Calculations with rev-vdW-DF2 in VASP determine the strain along [1-100] under uniaxial stress at which WMo3Te2Se6 (P3m1) has a transverse strain of 0.294 %, to within 0.040 %. The available settings are limited to -2, -1, +1 and +2 %.

The first run, at -1 %, gives 0.205 %. The value is too low. Since a crystal that is stretched in one direction usually shrinks across it, the next setting is -2 %, which gives 0.416 %. Result: no suitable setting. The target, 0.294 %, is bracketed by -2 % and -1 %, which are adjacent among the available settings. Neither is within tolerance. The nearest value, 0.205 %, comes from -1 %. Interpolating linearly gives about -1.4 %.